I sought, among 11 crystals of two elements, a crystal with a Young's modulus of 97 GPa within 4 GPa. The Young's modulus was computed with SevenNet-0 in SevenNet, one candidate at a time.

The following table summarises the mean nearest-neighbour distance of each candidate, taken from calculations carried out earlier.

| candidate | mean nearest-neighbour distance (Å) |
|---|---|
| ThRh2 (cubic Laves) | 2.86 |
| Nb3Ni (Pm-3n) | 2.63 |
| Pd4B3 (C2/c) | 2.09 |
| Si9Ge (I-4) | 2.37 |
| V2C (Fd-3m) | 2.02 |
| ZrP (rock salt) | 2.65 |
| NbMo3 (P-1) | 2.72 |
| Co3Rh (Cmc2_1) | 2.50 |
| MnPd3 (Cu3Au type) | 2.78 |
| W3Sb7 (Im-3m) | 2.82 |
| MnAl3 (Cu3Au type) | 2.71 |

In earlier results for crystals of two elements, the mean nearest-neighbour distance and the Young's modulus have mostly moved in opposite directions, a larger mean nearest-neighbour distance going with a lower Young's modulus. I follow this trend in picking the next candidate.

I began with Si9Ge, for which the Young's modulus comes out as 118 GPa.

As the value is too high, I went on to Co3Rh, whose mean nearest-neighbour distance of 2.50 Å is larger. The calculation gives 154 GPa.

The result for Co3Rh moved away from the target, contrary to the rule of thumb, so the mean nearest-neighbour distance is evidently not all that matters. I continue the search nonetheless. Since the value exceeds the target, the next candidate should have a larger mean nearest-neighbour distance. I chose W3Sb7 (2.82 Å) and obtained 85 GPa.

The straight line through the previous two points meets the target at a mean nearest-neighbour distance near 2.76 Å. I chose MnPd3, at 2.78 Å, as the nearest remaining candidate and found 98 GPa.

The search is over: this is the crystal that meets the target of 97 GPa.